The question here is which biaxial strain in the (001) plane brings the mean nearest-neighbour distance of Zn2CdO3 (Cmc2_1) to 2.0295 Å, within 0.0009 Å. We answer it with PET-OMat-S+D3(BJ) calculations in UPET 0.3.1. Runs are possible at 0, +1, +2 and +3 %, and at no other settings.

A first calculation at 0 % yields 2.0241 Å. With the current value too low, we can use a simple physical fact. Stretching a crystal usually moves its atoms apart. Following this, the search moves to +1 % and obtains 2.0298 Å. With this result inside the tolerance, the search is complete after two runs.